AuPdBi8 (C222): adjusting biaxial strain in the (100) plane to reach a set density

Task: find the biaxial strain in the (100) plane at which the density of AuPdBi8 (C222) reaches 11.44 g/cm³, within 0.02 g/cm³. Calculations with PET-OMat-S in UPET answer this. At -3, -2, -1 and 0 % a run is possible, and at no other setting.

Run one: -2 %, giving 11.34 g/cm³.

So far the result is too low, and stretching a crystal usually lowers its density. That points to -3 %, which gives 11.44 g/cm³.

Close enough to 11.44 g/cm³. The search stops after two runs.